### Finding the thickness of a film with (11-20) faces at which Mg4TeSe3 (R3m) reaches a given minimum direct gap

The task is to determine the thickness of a film with (11-20) faces that brings the minimum direct gap of Mg4TeSe3 (R3m) to 2.46 eV, allowing a deviation of 0.02 eV. Each run is a PBEsol calculation in SIESTA. Structural relaxation was carried out separately, with PBE, prior to these calculations. Consider only 4.3, 6.5, 8.7 and 10.8 Å, since runs at any other setting are not possible here.

The run at 10.8 Å returns 2.22 eV.

The first value is too low, and it was obtained at an end of the range. Only one direction is left. Setting 6.5 Å gives 2.45 eV.

This meets the target of 2.46 eV within the tolerance. The search ends after two runs.